**The biaxial strain in the (100) plane at which Cs5Sr2As3 (I4/mmm) reaches the target volume per atom**

At which biaxial strain in the (100) plane does the volume per atom of Cs5Sr2As3 (I4/mmm) reach 42.58 Å³, within 0.06 Å³? Calculations with PET-MAD-S 1.6 in UPET are used to find out. Results can be obtained at -0.75, 0, +0.75 and +1.5 %, but not at intermediate settings.

Run one is made at -0.75 % and gives 41.75 Å³. The current result is too low, and stretching a crystal usually gives it more volume. This points to 0 % as the next setting. The run there gives 42.14 Å³. The last two runs, joined by a straight line, meet the target near +0.85 %. Of the available settings, +0.75 % is closest. It gives 42.54 Å³. The search ends here, after three runs. The result is within the tolerance.